### A target band gap among crystals of three elements

Which of 13 crystals of three elements comes to a band gap of 6.09 eV, within 0.20 eV, is found by calculating the candidates one after another with HSE06 in the unnamed plane-wave code. We already know the mean atomic mass of all candidates. The table lists it.

| candidate | mean atomic mass (u) |
|---|---|
| MgO2H2 (P-3m1) | 11.66 |
| LiAlO2 (R-3m) | 16.48 |
| NH4I (P4/nmm) | 24.16 |
| GaGeTe (R-3m) | 89.98 |
| Al2SbP (Pmc2_1) | 51.67 |
| GaAlN2 (P3m1) | 31.18 |
| NH4Br (P-43m) | 16.32 |
| CuInS2 (chalcopyrite) | 60.62 |
| NaTlS2 (P-4m2) | 72.87 |
| Sr2SO (P4/mmm) | 55.82 |
| LaAlO3 (R-3c) | 42.78 |
| MgHgSe2 (P-4m2) | 95.71 |
| CdAl2O4 (spinel) | 32.91 |

Among crystals of three elements, a higher mean atomic mass has mostly gone together with a smaller band gap in earlier results, and the search makes use of this. The calculation for MgHgSe2, the first candidate, gives 1.48 eV. The result is below the target. Turning to a crystal with a lower mean atomic mass, we pick LaAlO3 (42.78 u) and get 4.92 eV. A straight line through the last two results puts the target at a mean atomic mass of about 24.78 u. Of the candidates left, NH4I comes nearest (24.16 u), and it gives 4.68 eV. Contrary to what the mean atomic mass suggested, NH4I takes the result further from the target. The rule of thumb has its limits, and we carry on. Since the value falls short, the search moves to MgO2H2, whose mean atomic mass of 11.66 u is lower. It gives 6.16 eV. This is close enough to the target of 6.09 eV, so this crystal is the one the search was looking for, found after four runs.